# Looking through crystals that contain mercury for a target volume per atom

I looked for a crystal with a volume per atom of 25.901 Å³, within 0.400 Å³, among 9 crystals that contain mercury, working through them one at a time with PET-OMat-S+D3(BJ) in UPET 0.3.1.

The mean atomic mass, which did not need calculating, is given for each candidate in the table below.

```
candidate       structure  mean atomic mass (u)
MgHgS2              P-4m2                 72.25
Zn2HgTe3             P3m1                119.02
HgPbSe2              P3m1                141.43
Mg3Zn2CdHg2Te8         C2                108.63
CdHg3I8             P-42m                144.12
HgS              wurtzite                116.33
Hg6TeS5              P31m                124.29
ZnHg4Se3S2           Imm2                116.88
HgCdTe2             P-4m2                142.05
```

The choice was guided by earlier results for crystals that contain mercury, where those with a higher mean atomic mass mostly also have a larger volume per atom.

I started with HgCdTe2, whose volume per atom came out at 34.965 Å³.

To bring the value down, the next candidate needed a lower mean atomic mass, so I took HgS (116.33 u), which gave 25.976 Å³.

That makes this crystal the one being looked for, and the search stops here.